Finding the biaxial strain in the (001) plane that gives Sr2ZrSnO6 (I4/m) a set volume per atom

Task: find the biaxial strain in the (001) plane at which the volume per atom of Sr2ZrSnO6 (I4/m) reaches 13.778 Å³ within 0.020 Å³, using r2SCAN calculations in VASP 6.6.1. Only the settings 0, +0.75, +1.5 and +2.25 % are available for runs.

The run at 0 % comes out at 13.646 Å³. Stretching a crystal usually gives it more volume. With the value too low, the search moves to +1.5 %, which gives 13.938 Å³.

A linear estimate puts the target at about +0.68 %, so +0.75 % is next and gives 13.791 Å³. This meets the target: +0.75 % gives 13.791 Å³, after three runs.